The aim is to find the pressure that gives GePb3 (P-4m2) a volume per atom of 35.9 Å³, to within 0.2 Å³. Runs with PBE in GPAW settle the question. Runs are available only at the following settings: 0, 1, 2 and 3 GPa.

The search starts at 0 GPa, which gives 38.2 Å³. At this point the value is too high. We know that pressure lowers the volume per atom. Following that, the next choice is 1 GPa, and the result is 37.0 Å³. From a straight line through the two latest results, the target should be reached at roughly 1.9 GPa. At 2 GPa, the nearest setting available, the result is 36.0 Å³. The result lies within the tolerance, and the search is finished.